**Screening crystals of space group Immm that contain oxygen for a target Debye temperature**

The task is to find, among 10 crystals of space group Immm that contain oxygen, one whose Debye temperature is 622 K, within 9 K. I calculate candidates one by one with PET-OMAD-S in UPET 0.3.1. I start from the known mean atomic mass of the candidates, listed here.

```
candidate	mean atomic mass (u)
WSn3O8	55.66
SiSn3O8	42.68
La3Mo2N3O4	59.55
HfSn3O8	55.22
Hf3SiO8	57.63
Ge3PbO8	46.09
W3GeO8	62.68
RbO	50.73
Si3GeO8	23.74
WGe3O8	44.14
```

Earlier results for crystals of space group Immm that contain oxygen show that those with a higher mean atomic mass mostly have a lower Debye temperature, and I use that to guide the choice.

1. My first calculation is for W3GeO8 and gives 429 K.
2. The value is too low. Next is RbO, with a lower mean atomic mass of 50.73 u, and it gives 172 K.
3. The value for RbO moves away from the target, which shows that the mean atomic mass is not the whole story. Since the result lies below the target, I pick Si3GeO8, whose mean atomic mass is lower at 23.74 u. It gives 1015 K.
4. That is too high, so I take a crystal with a higher mean atomic mass next: WGe3O8, whose mean atomic mass is 44.14 u. It gives 616 K.

This lies within the tolerance, so the search ends with this crystal after four runs.